Target: a gap between filled and empty levels of 5.009 eV, within 0.200 eV. Candidates: 12 germanium-doped crystals. Each is calculated with PBE in VASP 6.6.1, one at a time.

Earlier calculations give the distance to the site's neighbours for each candidate. These values are listed below.

```
candidate,crystal structure,defect,mean distance to neighbours (Å)
AlInP2,P-4m2,"Ge-doped, cell of 32 atoms",2.48
CaSiSnO5,C2/c,"Ge-doped, cell of 32 atoms",1.94
AlGa3Sb4,P3m1,"Ge-doped, cell of 32 atoms",2.50
ZrHfSi2O8,I-4,"Ge-doped, cell of 24 atoms",1.78
SiO2,P6_322,"Ge-doped, cell of 36 atoms",1.74
AlInCu2O4,C2/m,"Ge-doped, cell of 32 atoms",2.00
ZnAl2Se4,I-4,"Ge-doped, cell of 35 atoms",2.57
In4SbP3,P-43m,"Ge-doped, cell of 32 atoms",2.65
Si3SnC4,R3m,"Ge-doped, cell of 32 atoms",1.97
LaTaSi2O8,I-4m2,"Ge-doped, cell of 36 atoms",1.78
Si3N4,Fd-3m,"Ge-doped, cell of 28 atoms",1.87
K3Au3Sb2,R-3m,"Ge-doped, cell of 32 atoms",2.48
```

The choice is guided by earlier results for germanium-doped crystals. In these, the gap between filled and empty levels is mostly smaller where the distance to the site's neighbours is larger.

First candidate: Ge-doped AlInCu2O4. Result: 0.000 eV. This is too low. A crystal with a smaller distance to the site's neighbours is next: Ge-doped SiO2, with 1.74 Å. It gives 5.010 eV. This crystal matches the target. No further candidates are needed.